One candidate at a time, MACE-MPA-0 calculations in MACE give the mean nearest-neighbour distance of 14 crystals that contain bismuth, until one reaches 2.026 Å within 0.040 Å. The candidates, with their known mean atomic mass:

```
candidate      structure  mean atomic mass (u)
Cd2Ag3BiO6          C2/m                    71
ErPtBi      half-Heusler                   190
KZrTiBiO6             Cm                    48
LiTi2BiO6             R3                    41
LiZrTiBiO6            Cm                    45
CuBi2O4           I4/mmm                    78
Cu3BiO4            I-42m                    58
NaNbSnBiO6         F-43m                    54
GaBiO3              C2/m                    65
KTaBi2O6            P4mm                    73
Bi4TeSeO4           C2/m                   111
MgTiNi2Bi2           R3m                   101
Zr5Bi3As        P6_3/mcm                   129
Ba2BiSbO6           C2/m                    70
```

Among crystals that contain bismuth, a higher mean atomic mass has mostly gone with a larger mean nearest-neighbour distance in earlier results. The search uses this as a guide.

LiTi2BiO6 comes first and gives 1.948 Å. Since the value falls short of the target, KZrTiBiO6 follows, with a higher mean atomic mass (48 u) and a result of 2.032 Å. The result meets the target of 2.026 Å within tolerance, and the search ends with this crystal after two runs.